## Screening cadmium-doped crystals for a chosen change in volume per atom

Among 12 cadmium-doped crystals, I searched for one with a change in volume per atom within 0.2 % of 1.0 %, calculating the candidates one at a time with CHGNet 0.3.0 in the chgnet package.

The table below lists the distance to the site's neighbours of each candidate, taken from earlier calculations.

<table>
<tr><th>candidate</th><th>crystal structure</th><th>defect</th><th>mean distance to neighbours (Å)</th></tr>
<tr><td>LiCl</td><td>Immm</td><td>Cd-doped, +1.5% biaxial strain in the (110) plane, cell of 54 atoms</td><td>2.6217</td></tr>
<tr><td>LiSiNO</td><td>Pca2_1</td><td>Cd-doped, cell of 32 atoms</td><td>2.2097</td></tr>
<tr><td>Zn5HgTeS5</td><td>P3m1</td><td>Cd-doped, cell of 36 atoms</td><td>2.5180</td></tr>
<tr><td>Li3Al2GaO6</td><td>C2/m</td><td>Cd-doped, cell of 36 atoms</td><td>2.2091</td></tr>
<tr><td>Mn3O4</td><td>I4_1/amd</td><td>Cd-doped, cell of 28 atoms</td><td>2.1809</td></tr>
<tr><td>Ga3AlN4</td><td>Pm</td><td>Cd-doped, cell of 32 atoms</td><td>2.2045</td></tr>
<tr><td>Li2NbSbO6</td><td>R3</td><td>Cd-doped, cell of 40 atoms</td><td>2.3713</td></tr>
<tr><td>ScAlO3</td><td>R3c</td><td>Cd-doped, cell of 40 atoms</td><td>2.2490</td></tr>
<tr><td>GaInAs2</td><td>P-4m2</td><td>Cd-doped, cell of 32 atoms</td><td>2.6707</td></tr>
<tr><td>ZnAgPt2</td><td>P4/mmm</td><td>Cd-doped, cell of 32 atoms</td><td>2.8341</td></tr>
<tr><td>InAlN2</td><td>P3m1</td><td>Cd-doped, +1.5% biaxial strain in the (0001) plane, cell of 36 atoms</td><td>2.2166</td></tr>
<tr><td>GaIn2As2P</td><td>P3m1</td><td>Cd-doped, cell of 24 atoms</td><td>2.6565</td></tr>
</table>

For cadmium-doped crystals, earlier results indicate that a larger distance to the site's neighbours mostly goes with a smaller value of change in volume per atom, and I chose the candidates with this in mind.

A first run for Cd-doped ScAlO3 gives 5.3 %. Since the result is too high, the next candidate has a larger distance to the site's neighbours. I chose Cd-doped ZnAgPt2 (2.8341 Å), which gives 0.5 %. Too low, so I looked for a smaller distance to the site's neighbours and took Cd-doped GaInAs2 (2.6707 Å). The result is 1.0 %. This is the crystal sought, with a value that matches 1.0 % within the tolerance.